We sought the share of Mg replaced by Ca at which the maximum zone-centre vibration frequency of Mg2Ge (antifluorite) reaches 215.18 cm⁻¹, within 5.00 cm⁻¹, using PET-OMAD-S calculations in UPET. Runs can be carried out only at 0, 12.5, 50, 75 and 100 %, with no intermediate settings.

The search starts at 12.5 % with a result of 294.68 cm⁻¹. With the value above the target and only one point available, we added a run at 0 %, which yields 310.33 cm⁻¹. From a straight line through the last two points, the target should lie at roughly 76 %. The run at 75 %, the nearest setting available, yields 231.45 cm⁻¹. The linear estimate based on the last two runs is about 90 %, and the closest setting that can be used, 100 %, gives 213.05 cm⁻¹. This agrees with the target of 215.18 cm⁻¹ within the tolerance, and the search therefore ends here.